Searching crystals of space group P6_3/mmc that contain sulfur for a target density

To find a crystal among 12 crystals of space group P6_3/mmc that contain sulfur with a density of 12.36 g/cm³ to within 0.20 g/cm³, sequential PET-MAD-S 1.6 calculations were carried out in UPET 0.3.1.

The table below gives the known mean atomic mass of each candidate.

```
candidate,mean atomic mass (u)
Sn2SN2,59.5
Zr2CS,56.6
Ta2CS,101.5
Hf2SN2,83.4
CuS,47.8
LiNbS2,41.0
KNbS2,49.0
GaInS3,56.1
ZnS,48.7
BaZrS3,64.9
AlAgS2,49.7
NbS,62.5
```

Previous results on crystals of space group P6_3/mmc that contain sulfur showed the mean atomic mass and the density mostly rising together, those with a higher mean atomic mass having a higher density. This guided the search. We began with Zr2CS, which gave 6.05 g/cm³. To raise the result, we selected Ta2CS, whose mean atomic mass of 101.5 u was higher, and obtained 12.34 g/cm³. The search among crystals ended here, as this candidate matched the target within the tolerance.